Finding the biaxial strain in the (001) plane that gives SrRuO3 (I4/mcm) a target density

I searched for the biaxial strain in the (001) plane that gives SrRuO3 (I4/mcm) a density of 6.677 g/cm³, accepting a deviation of 0.008 g/cm³. All runs used PBEsol with the unnamed code. Runs are possible at -0.8, 0, +0.8 and +1.6 % and at no other settings.

At 0 %, the calculation gives 6.620 g/cm³. At this point the result is too low. It is known that stretching a crystal usually lowers its density, so the search moves to -0.8 %. This gives 6.681 g/cm³. With the result inside the tolerance, the search stops at this point.